# Determination of the biaxial strain in the (0001) plane yielding a specified mean nearest-neighbour distance for HfSiC2 (R3m)

A mean nearest-neighbour distance of 1.9582 Å, within 0.0010 Å, was sought for HfSiC2 (R3m) by varying the biaxial strain in the (0001) plane. All runs were performed with PBEsol in VASP 6.6.1. The settings available for the runs are limited to -2, -1, 0, +1 and +2 %.

The search was begun at 0 %, where 1.9636 Å was obtained. The result up to this point was too high. This, together with the fact that stretching a crystal usually moves its atoms apart, led to -2 % being calculated next, and 1.9520 Å was obtained. A straight line through the last two runs reaches the target at about -0.9 %. The nearest available setting, -1 %, gave 1.9578 Å. The target of 1.9582 Å was thus met within the tolerance, and no further runs were made.